Candidates: 13 crystals that contain niobium. Target: a formation energy of −0.9358 eV/atom, within 0.0800 eV/atom. Method PBE, code VASP 6.6.1, one candidate per run. The table lists the mean nearest-neighbour distance of every candidate, taken from earlier calculations.

\begin{tabular}{lrr}
\hline
candidate & structure & mean nearest-neighbour distance (Å) \\
\hline
HfNb2N3 & I4/mmm & 2.188 \\
Ba3Nb2CdO9 & P-3m1 & 2.194 \\
K2NbSbO6 & Fm-3m & 2.172 \\
Ta2NbN3 & P-6 & 2.090 \\
Hf3NbN4 & P4/mmm & 2.221 \\
HfNb3N4 & Pm-3m & 2.224 \\
TaNbP2 & C2/m & 2.461 \\
ZrHf2NbO8 & P-4m2 & 2.061 \\
Hf3Ta2NbC6 & C2/m & 2.259 \\
NbCo2 & CdI2 type & 2.520 \\
Na2NbBiO6 & R3 & 2.090 \\
NbAg2BiO6 & R-3 & 2.085 \\
Ta2NbP3 & P-6m2 & 2.542 \\
\hline
\end{tabular}

In earlier results for crystals that contain niobium, the formation energy is mostly higher when the mean nearest-neighbour distance is larger. This is used to choose the next candidate. Starting with Na2NbBiO6 gives a formation energy of −1.7444 eV/atom. Too low. The next choice is HfNb3N4, whose mean nearest-neighbour distance is larger at 2.224 Å. It yields −1.1928 eV/atom. From the last two points, a linear estimate points to a mean nearest-neighbour distance of roughly 2.286 Å. Hf3Ta2NbC6, with 2.259 Å, is the nearest candidate left. Its result is −0.8622 eV/atom. The target value −0.9358 eV/atom is met by this crystal, and the search stops.